A crystal with a maximum zone-centre phonon frequency without LO shift of 269.6 cm⁻¹, within 3.0 cm⁻¹, was searched for among 10 crystals of space group Pm-3n. To this end, the maximum zone-centre phonon frequency without LO shift was computed with VASP, using PBEsol, for one candidate at a time.

The volume per atom of each candidate, as known from earlier calculations, is listed in the following table.

```
candidate  volume per atom (Å³)
TaMo3                     16.18
Nb3Pt                     16.85
Ta3Sb                     18.01
Mo3Si                     14.37
Ti3Ir                     15.20
V3Sn                      14.72
V3Sb                      14.47
Ti3Au                     15.97
Ti3Pt                     15.41
Nb3Sb                     17.93
```

Earlier results for crystals of space group Pm-3n show that those with a larger volume per atom mostly have a lower maximum zone-centre phonon frequency without LO shift. This trend was used to guide the choice of candidates. The search was started with Mo3Si, giving 338.9 cm⁻¹. The result lay above the target. Accordingly, a candidate with a larger volume per atom was selected, namely Nb3Pt (16.85 Å³), which gave 271.6 cm⁻¹. Agreement within the tolerance was thereby obtained, and the search among the crystals was ended after two runs.